# Finding the volume per atom that gives LiF (CsCl type) a target band gap

At which volume per atom does the band gap of LiF (CsCl type) reach 9.42 eV, within 0.04 eV? I answer this with r2SCAN calculations in VASP. The available settings are 7.727, 7.966, 8.205, 8.384 and 8.444 Å³, and I have no runs between them.

The first run, at 8.444 Å³, gives 8.56 eV.

The first run uses the setting at one end of the range and gives a value that is too low. Only settings on one side remain, so 8.384 Å³ comes next. It gives 8.62 eV.

A linear estimate from the last two runs puts the target near 7.584 Å³, so I run at 7.727 Å³, the closest available setting. It gives 9.42 eV.

This is within the tolerance, so I stopped after three runs.